**Finding a crystal among crystals that contain sulfur that has the wanted density**

We looked for a crystal with a density of 3.72 g/cm³, give or take 0.06 g/cm³, among 8 crystals that contain sulfur. Candidates were calculated one by one with PBEsol+U in SIESTA.

Here is the mean atomic mass of every candidate, known beforehand:

```json
[
  {"candidate": "BaTiSO2 (P4/mmm)", "mean atomic mass (u)": 49.85},
  {"candidate": "Zr2HfTiS8 (I-42m)", "mean atomic mass (u)": 55.44},
  {"candidate": "BaSrCu2S2F2 (P4mm)", "mean atomic mass (u)": 56.77},
  {"candidate": "CoSO4 (Cmcm)", "mean atomic mass (u)": 25.83},
  {"candidate": "Zr2HfTiS8 (P-4m2)", "mean atomic mass (u)": 55.44},
  {"candidate": "CaCo2S4 (spinel)", "mean atomic mass (u)": 40.88},
  {"candidate": "CuInS2 (P6_3/mmc)", "mean atomic mass (u)": 60.62},
  {"candidate": "MgSO4 (Cmcm)", "mean atomic mass (u)": 20.06}
]
```

In earlier results for crystals that contain sulfur, the ones with a higher mean atomic mass have mostly had a higher density too. We use this to pick the next candidate. The search begins with Zr2HfTiS8 (P-4m2), at 4.71 g/cm³. Since that is too high, we pick CaCo2S4, whose mean atomic mass is lower at 40.88 u. Its result is 3.72 g/cm³. So this is the crystal we were looking for.